### Finding a crystal with a set estimated Vickers hardness among crystals that contain aluminium

Of 10 crystals that contain aluminium, we looked for one with an estimated Vickers hardness of 4.5 GPa to within 0.1 GPa, calculating the estimated Vickers hardness with PBE+D3(BJ) in VASP 6.6.1 for one candidate at a time. Values of volume per atom for all candidates were already available from earlier calculations:

```
candidate    structure  volume per atom (Å³)
AlP        zinc blende                 20.24
Al3SbAs2         I-4m2                 24.79
AlGa3Sb4         P-43m                 28.88
Al3GaSb4         P-43m                 29.09
Al2PN              R3m                 14.86
Al4As3P             Cm                 22.10
Al4Sb3As         P-43m                 27.48
Al2SbAs           P3m1                 25.87
Al2SbAs          P-4m2                 25.85
Al3As2P          I-4m2                 21.89
```

For crystals that contain aluminium, a larger volume per atom had mostly come with a lower estimated Vickers hardness in earlier results, so the search followed that trend.

We started with AlP, which gave 7.1 GPa. Since the result was too high, we chose Al3GaSb4, with a larger volume per atom of 29.09 Å³. It gave 4.5 GPa. This was the crystal the search had been looking for, found after two runs.